Pressure as a means of adjusting the volume per atom of Mg2ZnC3N6 (C2/m)

The aim was to find the pressure that brings the volume per atom of Mg2ZnC3N6 (C2/m) to 10.72 Å³, within 0.08 Å³. The calculations used PBEsol in the unnamed plane-wave code. The calculations are limited to 0, 4, 8 and 16 GPa.

The initial run at 16 GPa resulted in 9.21 Å³. So far the result is too low. It is known that pressure lowers the volume per atom. The search therefore moves to 4 GPa. There the value is 10.33 Å³. Drawing a straight line through the last two results gives about -0.2 GPa for the target. The closest setting available, 0 GPa, gave 10.73 Å³. This lies within the tolerance of the target value. No further runs are needed.